The question is which of 12 sheets that contain sulfur has an energy above the bulk of 0.36 J/m², within 0.02 J/m². I calculate the energy above the bulk for one candidate at a time with vdW-DF-cx in SIESTA 5.4.2. For each candidate the mean nearest-neighbour distance is available from earlier calculations and is listed here.

| candidate | form | mean nearest-neighbour distance (Å) |
|---|---|---|
| VWMoS6 | single layer | 2.384 |
| WSeS | 2 layers | 2.468 |
| In4TeSeS2 | single layer | 2.611 |
| PtSnS4 | 2 layers | 2.444 |
| SnTeS | 4 layers | 2.772 |
| Nb2PdS6 | single layer | 2.413 |
| WMoS4 | 2 layers | 2.411 |
| HfS2 | 2 layers | 2.542 |
| VSnS4 | 2 layers | 2.394 |
| Zn2In2S5 | 2 layers | 2.417 |
| Al2CuS4 | 2 layers | 2.285 |
| Sc2Ge2S5 | 2 layers | 2.600 |

Guide for the search: among sheets that contain sulfur, earlier results show that a larger mean nearest-neighbour distance mostly comes with a lower energy above the bulk. I begin with WMoS4 and obtain an energy above the bulk of 0.46 J/m². The value is above the target. I move to PtSnS4, whose mean nearest-neighbour distance is larger (2.444 Å), and obtain 0.39 J/m². A straight line through the last two results puts the target at a mean nearest-neighbour distance of about 2.458 Å. Among the remaining candidates, WSeS comes nearest (2.468 Å). It gives 0.45 J/m². The result for WSeS moved away from the target, against the rule of thumb. The mean nearest-neighbour distance is clearly not all that counts. I continue the search. Since the result exceeds the target, I choose HfS2, with a larger mean nearest-neighbour distance of 2.542 Å. It yields 0.36 J/m². The result is close enough to 0.36 J/m², so this crystal is my answer.